At what biaxial strain in the (001) plane does the minimum direct gap of PbZrO3 (P4mm) reach 2.898 eV, within 0.010 eV? Calculations with RPBE in GPAW answer this. All calculations start from structures that had been relaxed with PBE. Only -2.25, -1.5, -0.75 and 0 % can be used as settings.

The search starts at 0 %. The result there is 2.736 eV. An extreme setting was tried first. The value it gave was too low. Only one direction is left open. With -0.75 %, the value is 2.812 eV. A straight line through the last two runs reaches the target at about -1.60 %. The nearest available setting is -1.5 %. It gives 2.898 eV. The result meets the target within the tolerance. No further runs are needed.